From a set of 16 crystals that contain iodine, a crystal with a minimum direct gap of 1.002 eV, within 0.060 eV, is to be found. For this, rev-vdW-DF2 calculations in Quantum ESPRESSO 7.5 are carried out on one candidate after another.

The following table gives, for each candidate, the formation energy taken from earlier calculations.

| candidate | structure | formation energy (eV/atom) |
|---|---|---|
| La2GeI2 | R-3m | -1.4862 |
| MgPbI4 | R-3m | -0.8989 |
| SnPbI2Br2 | Pm | -0.9628 |
| Ge3SnI8 | P3m1 | -0.6976 |
| Ga2PI | R3m | -0.2353 |
| HgAsI2N | Amm2 | 0.2069 |
| TiAsI | P3m1 | -0.7497 |
| SnICl | Pnma | -1.0105 |
| SrPbSbI | R3m | -1.0434 |
| SrMgI4 | R-3m | -1.4762 |
| GeSnPI | Pmn2_1 | -0.3030 |
| Ba3SnI8 | P3m1 | -1.7488 |
| Ge2SbSe2I3 | Cmcm | -0.3838 |
| SrPbAsI | R3m | -1.1182 |
| CaSnI2F2 | P4mm | -2.2934 |
| Sr3SnI8 | P3m1 | -1.7416 |

Among crystals that contain iodine, earlier results indicate that a higher formation energy mostly goes with a smaller minimum direct gap. The search uses this as a guide. The first candidate is SnPbI2Br2, with a calculated minimum direct gap of 1.744 eV. Since the value exceeds the target, the next candidate should have a higher formation energy. The calculation for Ga2PI, whose formation energy is -0.2353 eV/atom, gives 0.928 eV. On a linear estimate from the last two results, the target corresponds to a formation energy of about -0.3013 eV/atom. The nearest remaining candidate is GeSnPI, with -0.3030 eV/atom. It gives 1.022 eV. This satisfies the tolerance, so the crystal is the one sought. The search required three runs in total.